At what share of Ge replaced by Si does the band gap of KNaGeAs2 (C2) reach 0.551 eV, within 0.010 eV? Calculations with LDA in GPAW are used to answer this. Before these calculations, the structures were relaxed with PBE. Calculations are available at the following settings only: 0, 25, 50, 75 and 100 %.

A first run at 0 % gives 0.528 eV.
The search began at the end of the range. That first value was too low. So the remaining settings all lie on one side. Next comes 50 %, which gives 0.599 eV.
A linear estimate from the last two results places the target near 16 %. The closest setting that can be used is 25 %, which yields 0.557 eV.
The result meets the target within the tolerance, and the search stops here, after three runs.